### Matching a chosen maximum gap near the Fermi level within point defects in crystals that contain germanium

One at a time, 9 point defects in crystals that contain germanium are calculated with r2SCAN in GPAW until one has a maximum gap near the Fermi level of 0.34 eV, within 0.04 eV. From earlier calculations, the candidates have the following values of distance to the site's neighbours.

| candidate | crystal structure | defect | mean distance to neighbours (Å) |
|---|---|---|---|
| SiGe | P6_3mc | Sb-doped, cell of 32 atoms | 2.60 |
| SiGe3 | R3m | Bi-doped, cell of 28 atoms | 2.71 |
| Ge3N4 | I-43d | C-doped, cell of 28 atoms | 1.91 |
| HfGe5N8 | I-4 | Sb-doped, cell of 28 atoms | 2.13 |
| Si5Ge2C | I-4 | As-doped, cell of 32 atoms | 2.40 |
| Si4GeSn | P3m1 | 4.17% P | 2.49 |
| SiGe2 | I-4m2 | 12.5% Sb | 2.60 |
| Si7Ge | P-43m | P-doped, cell of 32 atoms | 2.34 |
| Si3Ge3N8 | C2 | Sb-doped, cell of 28 atoms | 2.07 |

For point defects in crystals that contain germanium, earlier results link a larger distance to the site's neighbours with a smaller maximum gap near the Fermi level in most cases. That trend steers the choice of candidate.

The search starts with Sb-doped SiGe, whose maximum gap near the Fermi level comes out at 0.29 eV. Too low. The next candidate should have a smaller distance to the site's neighbours, so Si4GeSn with 4.17% P (2.49 Å) is tried. It gives 0.30 eV. This crystal is the one sought. The search is complete after two runs.